The target was a band gap of 4.88 eV for BN (P-6m2), with a tolerance of 0.01 eV, and the setting to find was the number of layers. All runs used r2SCAN+rVV10 in the unnamed code. I was limited to runs at 1, 2, 3 and 4 layers, so no intermediate settings were tried.

The starting point was 1 layer, and the run there gave 5.18 eV. The result from the first run, made at an end setting, was too high. Because no setting existed past that end, the search could only continue in one direction, and 2 layers gave 5.04 eV. Right direction, not far enough. The next run, further along at 3 layers, gave 4.97 eV. The last step had gone the right way but not far enough, so the next run was at 4 layers, further on. It gave 4.88 eV. The result was within the tolerance, which ended the search after four runs.